We calculate the band gap of 11 crystals of space group P3m1 that contain selenium one by one with WC in FLEUR until one reaches 0.522 eV within 0.060 eV. We use crystal structures that were relaxed beforehand with PBEsol. The table below lists the known mean atomic mass of every candidate.

| candidate | mean atomic mass (u) |
|---|---|
| MgHg2SeS2 | 95 |
| Zn5CdSe6 | 76 |
| MgZn2Se3 | 65 |
| HgSnPbSe3 | 127 |
| MgZnSe2 | 62 |
| BeCdTeSe | 82 |
| Cd4SeS3 | 78 |
| ZnBeSe2 | 58 |
| AgSbSe2 | 97 |
| CaZnSe2 | 66 |
| BaTiSe3 | 84 |

The choice follows a trend from earlier results for crystals of space group P3m1 that contain selenium: where the mean atomic mass is higher, the band gap is mostly smaller.

Our first calculation, for HgSnPbSe3, gives a band gap of 0.000 eV.

This is too low, so we turn to a crystal with a lower mean atomic mass: MgHg2SeS2, with 95 u, which gives 0.000 eV.

The result is too low. A lower mean atomic mass points to Cd4SeS3, with 78 u, and the calculation gives 0.662 eV.

From a linear estimate through the last two results, the target lies at a mean atomic mass of about 82 u. The closest remaining crystal, BeCdTeSe (82 u), gives 1.185 eV.

The result for BeCdTeSe moves away from the target, against the rule of thumb, so the mean atomic mass does not decide the matter on its own. To bring the result down, we take a crystal with a higher mean atomic mass, namely BaTiSe3 at 84 u. Its result is 0.501 eV.

The value lies within the tolerance, so this is the crystal in question and no further candidates need checking.